Biaxial strain in the (111) plane as a means to set the band gap of Ge3N4 (I-43d)

The aim here is to find the biaxial strain in the (111) plane that gives Ge3N4 (I-43d) a band gap of 1.699 eV, within 0.030 eV. All runs use PW91, in GPAW 26.7.0. The structures used here come from an earlier relaxation with PBEsol. Values can be obtained at -1.5, -0.75, 0, +0.75 and +1.5 %, but not in between.

A first run is made at -0.75 %. The result is 1.986 eV.
This is above the target. A second run, at -1.5 %, is needed to find the direction. It gives 2.080 eV.
A straight line through the last two points crosses the target at about +1.54 %. The run at +1.5 %, the nearest setting, gives 1.474 eV.
Since the target lies between the values at -0.75 % and +1.5 %, the next run is at +0.75 %. This gives 1.681 eV.
This is within the tolerance. The search ends here.

The table below lists all runs in the order in which they were made.

```
strain (%)  band gap (eV)
-0.75               1.986
-1.5                2.080
1.5                 1.474
0.75                1.681
```